At which biaxial strain in the (001) plane does the mean nearest-neighbour distance of TiCoSb (half-Heusler) reach 2.5614 Å, within 0.0020 Å? We answer this with calculations using WC in SIESTA 5.4.2. Runs are available at -1.2, 0, +1.2 and +2.4 % and at no other settings.

The first run, at +1.2 %, gives 2.5457 Å. The result is too low, and stretching a crystal usually moves its atoms apart. Following that, we choose +2.4 % for the next run and obtain 2.5603 Å. This result is close enough to the target, so the search stops after two runs.